Calculations with PBEsol in VASP are used to find, among 13 crystals of space group Pm-3m that contain sulfur, a crystal with a Debye temperature of 481 K, within 10 K. The candidates are treated one at a time.

For each candidate, the mean nearest-neighbour distance has been determined in previous calculations, as summarised in the table below.

```
candidate	mean nearest-neighbour distance (Å)
K3SF	2.71
Y4P3S	2.78
K8SeS3	3.20
Cd4S3O	2.63
Sc3MnS4	2.56
Ba4SeS3	3.19
La4TeS3	2.99
Ca3ZnS4	2.76
Sc3PbS4	2.69
Ca4SO3	2.53
Ca4Se3S	2.91
BaMg3S4	2.81
Sr4TeS3	3.08
```

For crystals of space group Pm-3m that contain sulfur, previous results suggest that the mean nearest-neighbour distance and the Debye temperature tend to move in opposite directions: those with a larger mean nearest-neighbour distance mostly have a lower Debye temperature. This serves as a guide in the present search.

1. The first candidate is K3SF, with a Debye temperature of 300 K.
2. To raise the result, a candidate with a smaller mean nearest-neighbour distance is selected, namely Ca4SO3 (2.53 Å). It yields 589 K.
3. Drawing a straight line through the two most recent results, the target corresponds to a mean nearest-neighbour distance of roughly 2.60 Å. Among the candidates left, Cd4S3O, with 2.63 Å, lies closest, and its calculation gives 313 K.
4. A linear estimate from the last two results puts the target near a mean nearest-neighbour distance of 2.57 Å. The closest remaining candidate is Sc3MnS4 (2.56 Å), which yields 484 K.

As this value is within the tolerance of the target, the search is concluded, and this crystal is the one sought.